For GaN (wurtzite), the pressure that gives a volume per atom of 11.48 Å³, within 0.04 Å³, is sought with MACE-MPA-0 calculations in MACE 0.3.16. Available settings for runs: 0, 3, 6, 9 and 12 GPa, and none in between.

Starting at 12 GPa gives 10.92 Å³. The value so far is too low. Since pressure lowers the volume per atom, the next run uses 9 GPa, which gives 11.08 Å³. The step helped but fell short. A run further on, at 6 GPa, yields 11.26 Å³. The last two runs, joined by a straight line, point to about 2.3 GPa. 3 GPa is the closest available and gives 11.46 Å³. This is within tolerance of the target, 11.48 Å³, and the search ends after four runs.